### Finding a crystal with a given Drude plasma energy among crystals of the Cu3Au type

This search covers 9 crystals of the Cu3Au type. The target Drude plasma energy is 5.593 eV, with a tolerance of 0.100 eV. One candidate at a time is calculated with r2SCAN, using the unnamed code.

We already have the Fermi velocity of each candidate from earlier calculations. The values are as follows.

```
candidate  mean Fermi velocity (×10⁵ m/s)
TaPt3                                 2.6
HfIr3                                 5.2
Ta3Ag                                 3.7
Au3Pd                                 9.3
NbW3                                  3.5
MgAg3                                13.5
Ag3Sn                                12.2
ZrAl3                                 7.6
TiIr3                                 4.9
```

Within crystals of the Cu3Au type, crystals with a higher Fermi velocity mostly show a higher Drude plasma energy. This comes from earlier results. It guides which candidate we try. First, ZrAl3 is calculated. Its Drude plasma energy is 6.803 eV. Since the result is too high, the next candidate has a lower Fermi velocity. It is Ta3Ag, whose Fermi velocity is 3.7 ×10⁵ m/s. The calculation gives 5.633 eV. This crystal meets the target within the tolerance. No further candidates are needed.